**Finding a crystal with a set mean nearest-neighbour distance among crystals that contain oxygen**

The search covers 10 crystals that contain oxygen. Target: a mean nearest-neighbour distance of 1.539 Å, within 0.020 Å. Each candidate is calculated in turn, with PET-OMat-S in UPET 0.3.1. For every candidate, the mean atomic mass is already known:

\begin{tabular}{lr}
\hline
candidate & mean atomic mass (u) \\
\hline
BaSnO3 (R-3) & 61 \\
La2CdSiO6 (P4/mmm) & 51 \\
CrInFeO4 (R3m) & 41 \\
TiOF (R-3m) & 28 \\
TiPbSO2 (P4/mmm) & 64 \\
Li2TaPO6 (R-3) & 32 \\
LaTa2AgO7 (I-4m2) & 66 \\
Ba2Ca3As2O2 (I4/mmm) & 64 \\
Li2CO3 (P6\_3/m) & 12 \\
NbPb2BiO6 (P4/mmm) & 81 \\
\hline
\end{tabular}

Earlier results for crystals that contain oxygen show a trend. Those with a higher mean atomic mass mostly have a larger mean nearest-neighbour distance. This guides the choice.

1. The opening candidate, TiPbSO2, yields 2.251 Å.
2. That is too high. The next candidate has a lower mean atomic mass: Li2CO3, at 12 u. It gives 1.546 Å.

This crystal fits the requirement. No further candidates are needed.